The biaxial strain in the (0001) plane at which the volume per atom of HfSiC2 (R3m) equals 12.77 Å³ within 0.05 Å³ is sought. Calculations are carried out with PBEsol in VASP. Calculations can be performed only at -2.4, -1.2, 0, +1.2 and +2.4 %.

At +1.2 %, a value of 13.19 Å³ is obtained in the first run.

Because stretching a crystal usually gives it more volume and the current value is too high, -1.2 % is chosen for the next run. It yields 12.74 Å³.

This is within the tolerance around the target of 12.77 Å³, and the search is ended after two runs.